The question here is the pressure at which the lattice parameter b of YCuSO (Pmm2) comes to 4.188 Å, within 0.003 Å. It is answered by calculations with PBEsol in GPAW. Calculations can be done at 0, 5, 10, 15 and 20 GPa and at no other setting.

The first run, at 0 GPa, gives 4.236 Å.

It is known that pressure usually shortens the lattice parameters. With the current value too high, the search continues at 10 GPa, which yields 4.203 Å.

A straight line through the last two runs reaches the target at about 14.5 GPa. The nearest setting available is 15 GPa, which gives 4.188 Å.

This agrees with 4.188 Å to within the tolerance, and the search is complete.